Among 8 crystals of space group Cm, one with a minimum direct gap of 4.534 eV within 0.070 eV is sought. PBEsol calculations in VASP, one candidate at a time.

Earlier calculations give the formation energy of each candidate:

| candidate | formation energy (eV/atom) |
|---|---|
| Ta2NbAsO10 | −2.4002 |
| Ta2NbSbO10 | −2.4854 |
| Al2GaIn2As5 | −0.3047 |
| Ga5AsP4 | −0.3830 |
| Ta2NbPO10 | −2.6115 |
| ZrHfSi2O8 | −3.0965 |
| Mg3Zn3Cd2O8 | −1.8011 |
| Ga5InAs3P3 | −0.3016 |

In earlier results for crystals of space group Cm, formation energies and minimum direct gaps mostly move in opposite directions: a higher formation energy usually means a smaller minimum direct gap. This guides the choice. First candidate: Ga5AsP4, 1.485 eV. Since the target is undershot, the next candidate is ZrHfSi2O8, whose formation energy is lower at −3.0965 eV/atom, and it returns 4.508 eV. Close enough to 4.534 eV, so this is the crystal sought.